Finding the share of Ni replaced by Pt that gives MnFeNi5Pd (Amm2) the wanted density

Here's the question: at which share of Ni replaced by Pt does the density of MnFeNi5Pd (Amm2) reach 15.835 g/cm³, to within 0.300 g/cm³? We answer it with PBE calculations in VASP. The runs available to us cover 0, 40, 60, 80 and 100 %, and nothing in between.

Starting with 80 %, the result is 15.191 g/cm³. This falls short of the target. One result alone doesn't tell us which way to go, so a second run at 60 % follows and gives 13.797 g/cm³. The last step moved away from the target, so now we try 100 %, on the opposite side. It gives 16.516 g/cm³. So the search ends without a hit. 80 % and 100 % are neighbours, and 15.835 g/cm³ falls between their results, but neither is within the tolerance. The closer one is 80 %, at 15.191 g/cm³. A straight line between the two reaches 15.835 g/cm³ at about 90 %.